Calculations with PBEsol in Quantum ESPRESSO 7.5 were used to determine the pressure at which the lattice parameter c of W6Mo (C2/m) reaches 2.710 Å, within 0.002 Å. No settings other than 0, 3, 6 and 12 GPa were considered in the calculations.

First, a run at 0 GPa is performed, giving 2.726 Å. The next run used 6 GPa, which gave 2.710 Å. This setting was chosen on the side indicated by physics, since pressure usually shortens the lattice parameters and the preceding value was too high. The target 2.710 Å is thereby reached within the tolerance, and no further runs were made.